We calculate the volume per atom of CaF2 (fluorite) with PET-OMAD-S in UPET at several values of the pressure until it equals 12.7 Å³ within 0.1 Å³. The available settings are 0, 4, 8 and 16 GPa, and no others.

The run at 0 GPa comes out at 13.3 Å³. Value too high. Since pressure lowers the volume per atom, next: 8 GPa, giving 12.3 Å³. A linear estimate puts the target at about 4.8 GPa, so 4 GPa is next and gives 12.7 Å³. This is within the tolerance of the target, so the search ends.